# Reaching a target volume per atom in SiGeSn2O8 (Pmmm) by varying the biaxial strain in the (100) plane

The task is to find the biaxial strain in the (100) plane that brings the volume per atom of SiGeSn2O8 (Pmmm) to 10.593 Å³, within 0.020 Å³. Each run is a rigid-ion Morse calculation in LAMMPS 22 Jul 2025. Only the settings -1, 0, +1 and +2 % are open to us.

First run: at +2 %, the result is 10.724 Å³. So far the value is too high. We know that stretching a crystal usually gives it more volume. The search therefore moves to +1 %. The result is 10.581 Å³. This meets the target within the tolerance. The search took two runs.